Using PBE in VASP, we will calculate the ionisation energy of 11 films with (110) faces one by one until we find one at 4.249 eV, allowing a deviation of 0.100 eV.

Since the band gap of each candidate was calculated earlier, we can list it right away:

\begin{tabular}{lrrr}
\hline
candidate & crystal structure & film & band gap (eV) \\
\hline
ZnBeO2(110) & I-42d & 9.1 Å & 2.635 \\
SiSn(110) & zinc blende & 6.4 Å, H-capped & 1.379 \\
KTlI2(110) & P4/mmm & 9.2 Å & 2.356 \\
SiS2(110) & I-42d & 13.4 Å & 2.468 \\
ScPO4(110) & I4\_1/amd & 4.7 Å & 4.035 \\
Sn4PbTe5(110) & I4/mmm & 9.7 Å & 0.416 \\
NbBO4(110) & I4\_1/amd & 6.7 Å & 2.723 \\
GaBi(110) & zinc blende & 4.6 Å & 0.603 \\
KI(110) & CsCl type & 15.4 Å & 3.034 \\
GeSn(110) & zinc blende & 8.8 Å, H-capped & 0.556 \\
LaSO(110) & Cmce & 8.2 Å & 1.950 \\
\hline
\end{tabular}

Since earlier results for films with (110) faces show that a larger band gap mostly comes with a higher ionisation energy, the band gap gives us a hint about where to look.

The first candidate is SiSn(110), and its ionisation energy comes out as 4.742 eV. Because the result is too high, we choose GaBi(110), whose band gap of 0.603 eV is smaller. Its result is 4.391 eV. The value lies above the target. A crystal with a smaller band gap is therefore next: GeSn(110), whose band gap is 0.556 eV. It gives 4.543 eV. Here GeSn(110) breaks the rule of thumb, since its result lies further from the target. This shows that band gap is not everything, so we keep searching. Because the result is too high, we choose Sn4PbTe5(110), whose band gap of 0.416 eV is smaller. Its result is 4.250 eV. That value is close enough to the target of 4.249 eV, and this crystal is the one the search was after. It took four runs.